Search among crystals that contain oxygen for a target volume per atom

This search covers 12 crystals that contain oxygen. It looks for a volume per atom of 13.088 Å³, within 0.100 Å³. Each run is a TPSS calculation in VASP 6.6.1 for a single candidate.

The mean atomic mass is available for all candidates. The table shows it.

| candidate | structure | mean atomic mass (u) |
|---|---|---|
| WO3 | ReO3 type | 58 |
| Ba2ScTaO6 | Amm2 | 60 |
| Sr2ZrTiO6 | P4/mmm | 41 |
| ReO3 | ReO3 type | 59 |
| TiO2 | P4_2/mnm | 27 |
| Sr2PdO3 | Immm | 55 |
| K2NbRuO6 | Fm-3m | 37 |
| K2WSnO6 | P4/mmm | 48 |
| LaO | rock salt | 77 |
| ZrTiSn2O6 | Fm-3m | 47 |
| SnO2 | I4_1/amd | 50 |
| Si2BiSbO8 | I-4m2 | 43 |

Earlier results for crystals that contain oxygen show a trend. Those with a higher mean atomic mass mostly have a larger volume per atom. This guides the choice of candidates.

The first candidate is TiO2. Its volume per atom comes out as 10.611 Å³. The result falls short. The search moves to a higher mean atomic mass. The candidate is K2WSnO6, at 48 u. The result is 13.089 Å³. Its value meets the target of 13.088 Å³ within the tolerance. The search stops with this crystal.